**A target elastic constant C33 among crystals of four elements**

Which of 9 crystals of four elements has an elastic constant C33 of 324.8 GPa, within 10.0 GPa? Calculations with MACE-MPA-0+D3(BJ) in MACE are run for one candidate at a time. The formation energy of every candidate is known from earlier calculations. The following table collects these values.

| candidate | structure | formation energy (eV/atom) |
|---|---|---|
| Cs2Zn3SeN2 | P6/mmm | -0.113 |
| Cd2GeSnO6 | R3 | -1.613 |
| GdAl2GaO6 | R3 | -2.985 |
| NaLiIn2Se4 | I-4 | -0.841 |
| BaSr2Hf3O9 | P-3m1 | -3.615 |
| Al2CdSnO6 | P-3m1 | -2.242 |
| Sr2HfSnO6 | P4/m | -3.072 |
| Mg2Ga2Te2S3 | P-3m1 | -0.948 |
| BaZrAl2O6 | P4/mmm | -3.072 |

Among crystals of four elements, a higher formation energy mostly goes with a smaller value of the elastic constant C33, according to earlier results. The search uses this relation.

For the first candidate, Al2CdSnO6, the elastic constant C33 is 99.1 GPa. The result is below the target. Moving to a lower formation energy leads to Sr2HfSnO6, whose formation energy is -3.072 eV/atom. The calculation gives 322.6 GPa. This crystal meets the target of 324.8 GPa within the tolerance. Two runs were needed in total.